This section determines which biaxial strain in the (0001) plane brings the band gap of PtSnS4 (P-3m1) to 1.04 eV within 0.02 eV, using mBJ in VASP 6.6.1. The crystal structures used in these calculations had previously been relaxed with PBE+D3(BJ). Calculations are available only at 0, +0.75, +1.5 and +2.25 %.

The initial run is made at 0 % and gives 1.18 eV.
A value that is too high at the extreme setting of the range leaves only one direction open. The search continued with +1.5 % and obtained 0.98 eV.
A straight line through the previous two results crosses the target at about +1.05 %. Taking the nearest available setting, +0.75 %, yields 1.08 eV.
Between +0.75 % and +1.5 % no further setting is available, and neither of their results lies within the tolerance of the target value. The target, 1.04 eV, would be reached at about +1.05 % on a straight line between them. The closest result is that of +0.75 %, 1.08 eV.